The question is what strain along [100] under uniaxial stress brings the volume per atom of CoNiSiGe (Pmc2_1) to 11.907 Å³, give or take 0.005 Å³. It is settled by LDA calculations in SIESTA. Calculations are limited to -4.5, -3, -1.5 and 0 %.

At 0 %, the first calculation gives 12.012 Å³.

−1.5 % is tried next because the value so far is too high and stretching a crystal usually gives it more volume. The result is 11.979 Å³.

The last two runs, joined by a straight line, point to about −4.8 %. The run is made at −4.5 %, the nearest setting, and gives 11.907 Å³.

The result is within the tolerance. The search is complete after three runs.

For reference, the runs above in the order they were made.

| strain (%) | volume per atom (Å³) |
|---|---|
| 0 | 12.012 |
| −1.5 | 11.979 |
| −4.5 | 11.907 |